## Selecting from crystals of space group R3m that contain sulfur on the basis of band gap

Here 11 crystals of space group R3m that contain sulfur are searched for a band gap of 2.14 eV, within 0.06 eV, with one candidate at a time calculated by PBEsol in Quantum ESPRESSO 7.5.

The table below summarises the formation energy of the candidates, known from earlier calculations.

```
candidate    formation energy (eV/atom)
Zn3CdSeS3                         -0.72
Cd3Hg2Se3S2                       -0.41
Mg3Hg2SeS4                        -0.90
MgMnS2                            -0.92
Zn7Se2S5                          -0.77
Zn3Hg2Se4S                        -0.46
Hg7Se2S5                          -0.18
MgZn3S4                           -0.96
CdCuS2                            -0.34
Cd5Se4S                           -0.57
Cd7Se2S5                          -0.60
```

Among crystals of space group R3m that contain sulfur, a higher formation energy has mostly gone with a smaller band gap in earlier results, and this guides the search.

Calculated first, Mg3Hg2SeS4 gives 0.18 eV.

Too low a result calls for a lower formation energy, and MgZn3S4, with -0.96 eV/atom, gives 2.18 eV.

Since this is within the tolerance of the target value, this crystal is the one that was looked for, found after two runs.